Searching crystals of space group I-4m2 that contain selenium for a target formation energy

We want to find, among 13 crystals of space group I-4m2 that contain selenium, one with a formation energy of -0.690 eV/atom, give or take 0.030 eV/atom. Candidates are calculated one after another with PBEsol in VASP 6.6.1.

Earlier calculations give the following mean nearest-neighbour distances for the candidates.

```
candidate   mean nearest-neighbour distance (Å)
SnPb4Se5                                   2.89
Cd7Se2S5                                   2.55
BeHg2Te2Se                                 2.57
Cd3Hg2Se5                                  2.64
Cd5SeS4                                    2.54
Cd5TeSe4                                   2.66
Y2AsPSe8                                   2.41
Hg5TeSe4                                   2.68
MgZn2SeS2                                  2.37
Mg3SeS2                                    2.47
Zn5TeSe4                                   2.47
ScGeSbSe4                                  2.71
Cd5Te3Se2                                  2.72
```

Previous results for crystals of space group I-4m2 that contain selenium point to a trend: a larger mean nearest-neighbour distance mostly comes with a higher formation energy. The search follows this trend. The first candidate is Cd5TeSe4, and its formation energy comes out as -0.516 eV/atom. This is above the target, so we move to a crystal with a smaller mean nearest-neighbour distance, namely Cd7Se2S5 (2.55 Å), which gives -0.598 eV/atom. The last two results, taken on a straight line, reach the target at a mean nearest-neighbour distance of approximately 2.43 Å. The candidate closest to this value is Y2AsPSe8 (2.41 Å), for which the result is -0.691 eV/atom. That makes this the crystal we were after, and the search is complete.